Finding the share of Cs replaced by K that gives Cs3GaCl6 (Fm-3m) a chosen volume per atom

Using VASP 6.6.1 with PBEsol, we search for the share of Cs replaced by K at which Cs3GaCl6 (Fm-3m) reaches a volume per atom of 33.28 Å³, within 0.07 Å³. Calculations are available only at the following settings: 0, 33.3, 66.7 and 100 %.

We start at 100 % and obtain 28.76 Å³.

Since the first run already sat at one end of the range of settings and its value was too low, the remaining candidates all lie on one side of it. Of these, 33.3 % comes next, and it gives 33.49 Å³.

Since the target falls between the values at 33.3 % and 100 %, we try 66.7 %, which lies between them, and obtain 33.13 Å³.

Neither 33.3 % nor 66.7 % reaches 33.28 Å³ within the tolerance, although the target lies between their results and no setting lies between them. We therefore report 66.7 %, with 33.13 Å³, as the closest. Linear interpolation suggests the target would be met at about 53 %.